# Screening crystals that contain selenium for a given minimum direct gap

To find which of 13 crystals that contain selenium has a minimum direct gap of 0.64 eV within 0.10 eV, we run HSEsol calculations in VASP 6.6.1, one candidate at a time. Before these calculations, all structures were relaxed with PBEsol. The candidates and their known mean atomic mass are as follows.

```
candidate            mean atomic mass (u)
SrSeO3 (P2_1/m)                     42.92
Cd2TeSe (R3m)                      107.85
LiCoSeO (R3m)                       40.21
Be4SeS3 (P-43m)                     26.40
Cd6Se5S (P3m1)                      91.78
Cd8Se5S3 (P2/m)                     86.89
CdHgTeSe (Pmm2)                    129.89
Zr2HfTiSe8 (Amm2)                   86.71
HgPbTeSe (R3m)                     153.59
Cd3Hg2Se3S2 (R3m)                  103.94
Pb8Se5S3 (P2/m)                    134.29
HgPb2SeS2 (P3m1)                   126.35
SrLi4Se2I2 (P4/mmm)                 58.57
```

Earlier results for crystals that contain selenium show that those with a higher mean atomic mass mostly have a smaller minimum direct gap, which helps guide the choice here.

The search opens with Be4SeS3, and its minimum direct gap is 3.41 eV. With the result above the target, we try Cd2TeSe, whose mean atomic mass of 107.85 u is higher. Its result is 0.96 eV. A linear estimate from the last two results points to a mean atomic mass near 118.49 u. The nearest remaining candidate is HgPb2SeS2, at 126.35 u, which yields 0.93 eV. Too high, so a higher mean atomic mass is called for. The next choice is Pb8Se5S3, at 134.29 u, and it yields 0.56 eV. This crystal fits the target of 0.64 eV, which ends the search.